The strain along [11-20] under uniaxial stress at which Al2O3 (R-3c) reaches the minimum direct gap I was after

My question here is simple: what strain along [11-20] under uniaxial stress brings the minimum direct gap of Al2O3 (R-3c) to 8.31 eV, give or take 0.02 eV? To find out, I ran B3PW91 calculations in VASP. The geometries were relaxed beforehand, using HSE06. The settings available to me were limited to -0.8, 0, +0.8 and +1.6 %.

I began with +1.6 %, which gives 8.25 eV. Because I had started at an extreme setting and fallen short, there was only one direction left to go. I moved to +0.8 % and obtained 8.35 eV. So the target of 8.31 eV cannot be hit with the settings on offer. It lies between the results for the neighbours +0.8 % and +1.6 %, neither within the tolerance. The best of the two is +0.8 %, with 8.35 eV. If the value changed in a straight line between them, it would reach the target at about +1.12 %.